Finding a target surface energy within films with (11-20) faces

Using PET-OMAD-S in UPET, we calculate the surface energy of 11 films with (11-20) faces one by one until a value of 1.071 J/m², within 0.090 J/m², is found. As a starting point, the table below gives the mean nearest-neighbour distance of each candidate, taken from earlier calculations.

```
candidate        crystal structure   film  mean nearest-neighbour distance (Å)
Cd4SeS3(11-20)                P3m1  6.4 Å                                2.486
TiTaSi2(11-20)               P-6m2  4.4 Å                                2.577
Ga2SbP(11-20)                  R3m  6.2 Å                                2.414
InGaZnO4(11-20)                R3m  5.0 Å                                1.938
Nb2CN(11-20)                 P-6m2  7.4 Å                                2.128
HfTi2(11-20)                 P-6m2  7.0 Å                                2.724
NbMoN2(11-20)                P-6m2  7.2 Å                                2.092
ZrTiC2(11-20)                 R-3m  8.0 Å                                2.129
AlInSbAs(11-20)                R3m  7.8 Å                                2.640
GaAlN2(11-20)                 P3m1  9.4 Å                                1.865
Ti2AlC(11-20)             P6_3/mmc  7.6 Å                                2.199
```

For films with (11-20) faces, earlier results indicate that the surface energy is mostly lower when the mean nearest-neighbour distance is larger. The search makes use of this. For AlInSbAs(11-20), the first candidate, the surface energy comes out as 0.382 J/m². With the result below the target, we continue with Ga2SbP(11-20), whose mean nearest-neighbour distance is smaller at 2.414 Å. It gives 0.581 J/m². Since the result is too low, the next candidate should have a smaller mean nearest-neighbour distance. We choose Ti2AlC(11-20), with 2.199 Å, and obtain 2.559 J/m². For the wanted crystal, the guiding rule and the computed results point to a mean nearest-neighbour distance in the range from 2.199 Å to 2.414 Å. None of the candidates not yet tried lies within that range, and so the search stops after the three runs. The nearest value we obtained was 0.581 J/m², for Ga2SbP(11-20).